## Finding the biaxial strain in the (0001) plane that gives Hf2TiC3 (P-3m1) a wanted volume per atom

At which biaxial strain in the (0001) plane does the volume per atom of Hf2TiC3 (P-3m1) reach 11.67 Å³, within 0.03 Å³? To answer this, calculations with PBE in Quantum ESPRESSO are run at several settings. For this question we are restricted to runs at -1.5, -0.75, 0, +0.75 and +1.5 %.

Starting at 0 %, we obtain 11.81 Å³. The result up to this point is too high. It is known that stretching a crystal usually gives it more volume, so the setting has to be shifted accordingly, and with −1.5 % the calculation gives 11.55 Å³. Drawing a straight line through the two latest results, we expect the target near −0.81 %. We therefore run at −0.75 %, the closest setting available, and obtain 11.68 Å³. This meets the target of 11.67 Å³ within the tolerance, and so the search is finished.